Among 12 crystals that contain nickel, we look for a transverse speed of sound of 2.48 km/s, allowing 0.05 km/s. Candidates are calculated one after another with PET-OMat-S in UPET.

The table below lists the mean nearest-neighbour distance for every candidate, taken from earlier calculations.

| candidate | structure | mean nearest-neighbour distance (Å) |
|---|---|---|
| NiPdPt2Si4 | Pm | 2.3878 |
| NiMoGe4 | R-3m | 2.5002 |
| Ni2Ir2SiGe | P4mm | 2.3567 |
| Co3Ni2Si10 | I4/mmm | 2.3139 |
| HfNiO3 | R-3 | 2.0421 |
| MnCoNi2B2 | Cm | 2.1158 |
| Ni2CuSn | Ama2 | 2.5556 |
| Ni3Sn2BiSb | Cm | 2.6196 |
| Co2NiPtSi4 | Pmm2 | 2.3512 |
| MnFeNi3Pt3 | P-4m2 | 2.5984 |
| ZrNiPt2Si4 | Pm | 2.4390 |
| AlCoNiIr | Pmmm | 2.5745 |

In earlier results for crystals that contain nickel, candidates with a larger mean nearest-neighbour distance were mostly those with a lower transverse speed of sound. This informs which one we try next.

The first candidate is MnCoNi2B2, with a transverse speed of sound of 3.45 km/s. The result is above the target. Next is NiMoGe4, with a larger mean nearest-neighbour distance of 2.5002 Å, giving 2.07 km/s. A linear estimate from the last two points suggests a mean nearest-neighbour distance near 2.3860 Å. Of those left, NiPdPt2Si4, at 2.3878 Å, comes closest and yields 2.51 km/s. This is the crystal we were after, which completes the search.